### Finding the strain along [0001] under uniaxial stress that gives ZnSnO3 (R-3) a chosen volume per atom

This section looks for the strain along [0001] under uniaxial stress at which the volume per atom of ZnSnO3 (R-3) comes to 11.42 Å³ (to within 0.01 Å³). The calculations use PBEsol in VASP. Calculations can be run only at the following settings: -1, -0.5, 0, +0.5 and +1 %.

We begin at 0 %, which gives 11.45 Å³. The value so far is too high. Since stretching a crystal usually gives it more volume, the next setting to try is -1 %, which gives 11.39 Å³. Drawing a straight line through the last two results, we expect the target at about -0.50 %. The nearest setting we can use is -0.5 %. It gives 11.42 Å³. This is within the tolerance of the target, and the search is complete.